Our goal is a formation energy of −0.489 eV/atom, within 0.030 eV/atom, and the candidates are 12 crystals of space group C2/m. Each is calculated separately with PBEsol using GPAW. Before the search begins, it helps to recall the volume per atom of each candidate, which earlier calculations have already provided. These values are given in the following table.

| candidate | volume per atom (Å³) |
|---|---|
| TaPt2Te2Se4 | 23.36 |
| Hf4ZnAu | 19.53 |
| ScInCu2O4 | 13.16 |
| Ta4WC5 | 10.81 |
| Ti2TaVC4 | 9.94 |
| BiTeSe | 31.21 |
| Co2NiRuSi8 | 13.23 |
| In2P3 | 22.60 |
| Al5Ag | 16.30 |
| AlGaSe3 | 22.14 |
| Sn4Te2SeS | 27.72 |
| Ge4C | 18.05 |

The choice of candidates is guided by what earlier results show for crystals of space group C2/m, namely that those with a larger volume per atom mostly have a higher formation energy.

Taking Hf4ZnAu first, we obtain −0.325 eV/atom. Since the value lies above the target, we turn to a crystal with a smaller volume per atom, namely Ge4C with 18.05 Å³, and obtain 0.365 eV/atom. Ge4C brings the value further from the target, contrary to the guide. The volume per atom is therefore not all that counts, and the search continues. Since the value lies above the target, we turn to a crystal with a smaller volume per atom, namely Ti2TaVC4 with 9.94 Å³, and obtain −0.761 eV/atom. The linear estimate based on the two most recent results is a volume per atom of about 11.90 Å³. Ta4WC5 comes closest among the remaining crystals, at 10.81 Å³, and gives −0.505 eV/atom. This is within the tolerance around the target of −0.489 eV/atom, so the crystal sought has been found.